Our question concerns CaTe (rock salt): for which biaxial strain in the (001) plane is its phonon-limited hole mobility at 300 K in the strained plane equal to 62.55 cm²/(V s), within a tolerance of 1.00 cm²/(V s)? We answer it by calculation, using Quantum ESPRESSO with PBEsol. For the mobility, the bands were fitted to HSE06 in VASP, and the electron–phonon couplings come from a GGA in Quantum ESPRESSO. In the present case, a calculation can be run at -1, 0, +1 and +2 % only.

At -1 %, the calculated value is 88.29 cm²/(V s).

Since the first run sat at the edge of the available settings and its value was too high, the remaining settings all lie on one side. Of these, 0 % is tried next and gives 77.05 cm²/(V s).

The last two runs define a straight line, which crosses the target at approximately +1.3 %. At the nearest available setting, +1 %, we obtain 69.28 cm²/(V s).

If we draw a straight line through the last two runs, it meets the target at roughly +1.9 %. We therefore take the nearest available setting, +2 %, and obtain 62.80 cm²/(V s).

The result meets the target of 62.55 cm²/(V s) within the tolerance, and no further runs are needed.